Runs with MACE-MPA-0 in MACE 0.3.16 are used to find the biaxial strain in the (010) plane that brings the density of NiGe (Pnma) to 8.02 g/cm³, within 0.01 g/cm³. Calculations are available only at -3, -2, -1 and 0 %.

A first run at 0 % yields 7.95 g/cm³. So far the result is too low, and stretching a crystal usually lowers its density. The search therefore continues with -2 %, giving 8.02 g/cm³. That lies close enough to the target of 8.02 g/cm³, and the search stops here.